Screening crystals of space group Cmmm by density

The question is which of the 13 crystals of space group Cmmm reaches a density of 5.251 g/cm³ within 0.300 g/cm³. Each candidate gets its own calculation with PBE in Quantum ESPRESSO 7.5.

The candidates and their known mean atomic mass are as follows:

```
candidate   mean atomic mass (u)
CuPt                       129.3
ZrMoS4                      52.6
Hf2TiNbN4                   69.2
CuBiCl4                     69.1
ScNbO4                      33.6
PtIrO4                      75.2
YSc2InN4                    43.7
ScAl2InN4                   33.7
Mn2AlC2                     32.2
Al4NiCu2Ir                  60.7
TaNb3P4                     72.9
AlIn                        70.9
CrCuF4                      31.9
```

In crystals of space group Cmmm, mean atomic mass and density mostly rise together, according to earlier results. So a higher mean atomic mass points to a higher density. This guides the choice.

1. The first calculation, for Hf2TiNbN4, gives 10.436 g/cm³.
2. This is above the target. A candidate with a lower mean atomic mass is needed, and CrCuF4 (31.9 u) is chosen. It gives 4.139 g/cm³.
3. By a straight line through the last two results, the target lies near a mean atomic mass of 38.5 u. ScAl2InN4 comes closest among the rest (33.7 u) and gives 5.284 g/cm³.

This is the crystal that was sought. The search ends.